The goal is the strain along [100] under uniaxial stress at which ZrTiNb2N4 (C2/m) has a density of 7.299 g/cm³, to within 0.004 g/cm³. Each run uses PBE in Quantum ESPRESSO 7.5. Only -1, 0, +1 and +2 % are open to calculation.

We start at 0 % and get 7.273 g/cm³. Current value: too low. Because stretching a crystal usually lowers its density, we move to −1 %. Result: 7.301 g/cm³.

This is within the tolerance. The search ends. An interpolation between runs puts exactly 7.299 g/cm³ at about −0.93 %.